The pressure at which MoB2 (P6_3/mmc) reaches a target lattice parameter c

We determine the pressure at which MoB2 (P6_3/mmc) has a lattice parameter c of 13.7703 Å. The tolerance is 0.0090 Å. Calculations use PBEsol as implemented in Quantum ESPRESSO. Calculations are available only at 0, 4, 8 and 16 GPa.

At 0 GPa, the first calculation yields 13.8657 Å.
The result to date is too high. The next step follows from the fact that pressure usually shortens the lattice parameters. Setting 8 GPa gives 13.7754 Å.
This is within the tolerance, so no further run is needed.